The question here is what thickness of a film with (100) faces brings the electron affinity of GaAlP2 (P-4m2) to 4.57 eV, within 0.01 eV. Runs with PBEsol in GPAW 26.7.0 are used to find it. Structural relaxation was done beforehand with PBE, and the values here were calculated on those structures. Within this data set, results can only be looked up at 5.8, 9.7, 13.6 and 17.5 Å.

Starting at 17.5 Å, the calculation gives 4.47 eV.

The first run used a setting at one end of the available range, and its value came out too low. Only settings on one side of it remain, so the next run uses 9.7 Å. It gives 4.60 eV.

The results at 9.7 Å and 17.5 Å enclose the target. The run at 13.6 Å, between them, gives 4.57 eV.

Since this falls within the tolerance, the search is complete.